Objective: find the share of Zr replaced by Hf at which the lattice parameter c of ZrAlN2 (P-3m1) reaches 5.387 Å within 0.002 Å. Each run is a PBE calculation in VASP 6.6.1. Runs are available only at the following settings: 0, 25, 50, 75 and 100 %.

The first run is made at 75 % and gives 5.360 Å.

Result too low. To establish the direction, the next run is at 25 %: 5.379 Å.

A straight line through the two most recent results crosses the target at approximately 4 %. Calculated at 0 %: 5.388 Å.

The result agrees with the target of 5.387 Å within the tolerance. The search is complete after three runs.